Finding the strain along [001] under uniaxial stress at which BaSrHfTiO6 (Cm) has a given volume per atom

Exercise: at which strain along [001] under uniaxial stress does the volume per atom of BaSrHfTiO6 (Cm) reach 13.29 Å³, within 0.01 Å³? We answer this with calculations using r2SCAN in VASP. The allowed settings are -2, -1, 0, +1 and +2 %. We cannot run a calculation at any other setting.

At 0 %, the first calculation gives 13.22 Å³.

The value so far is too low. We know that stretching a crystal usually gives it more volume. So the next setting is +2 %, on the side this points to. It gives 13.35 Å³.

Fit a straight line to the last two points. The target falls at about +1.1 %. So the next run is at +1 %. It gives 13.29 Å³.

The result lies within the tolerance. We are done after three runs.